Which of 10 crystals of three elements has a linear thermal expansion coefficient at 300 K of 9 ×10⁻⁶/K, within 1 ×10⁻⁶/K? Candidates are calculated one at a time with PBE in Quantum ESPRESSO.

Formation energies for each candidate, from earlier calculations:

```
candidate          formation energy (eV/atom)
Al2NiRu (Heusler)                      -0.664
ScInN2 (P4/mmm)                        -0.740
Sc4SN3 (Pm-3m)                         -1.686
B2AsN (P-4m2)                           0.118
Al2SbAs (P-4m2)                        -0.297
CaMg3O4 (Pm-3m)                        -2.609
YScCu2 (Heusler)                       -0.249
CaPbS2 (P4/mmm)                        -1.349
Al2SbP (P-4m2)                         -0.331
MgZnO2 (P4/mmm)                        -1.985
```

Among crystals of three elements, a higher formation energy has mostly gone with a smaller linear thermal expansion coefficient at 300 K in earlier results, so the choice is made with that in mind. A first calculation on CaPbS2 returns 17 ×10⁻⁶/K. Above target, so the next pick is B2AsN, whose formation energy, 0.118 eV/atom, is higher. Result: 6 ×10⁻⁶/K. The linear estimate from the last two results is a formation energy of about -0.282 eV/atom. Of the crystals left, Al2SbAs, at -0.297 eV/atom, is nearest, and it gives 5 ×10⁻⁶/K. Al2SbAs moves the value away from the target, contrary to the rule of thumb. The formation energy alone does not decide the outcome, so the search continues. With the value too low, ScInN2 comes next for its lower formation energy of -0.740 eV/atom, and it gives 11 ×10⁻⁶/K. A linear estimate from the last two results places the target near a formation energy of -0.592 eV/atom. The closest remaining candidate is Al2NiRu (-0.664 eV/atom), which gives 10 ×10⁻⁶/K. Close enough to 9 ×10⁻⁶/K. This crystal is the one, found after five runs.